At which share of Ge replaced by Sn does the volume per atom of Si2Ge (I-4m2) reach 20.69 Å³, to within 0.20 Å³? We answer this with PET-OMAD-S calculations in UPET. Keep in mind that runs can be done only at 0, 25, 50, 75 and 100 %.

Our first run is at 50 %. It yields 22.48 Å³.

The value is above the target. Since one run gives no direction, we try 75 % next, which gives 23.42 Å³.

From the last two runs, a linear estimate places the target at about 2 %. At 0 %, the nearest available setting, we obtain 20.79 Å³.

That is close enough to the target of 20.69 Å³, and the search stops.

The following table gives each of these runs in turn, from first to last.

| share replaced (%) | volume per atom (Å³) |
|---|---|
| 50 | 22.48 |
| 75 | 23.42 |
| 0 | 20.79 |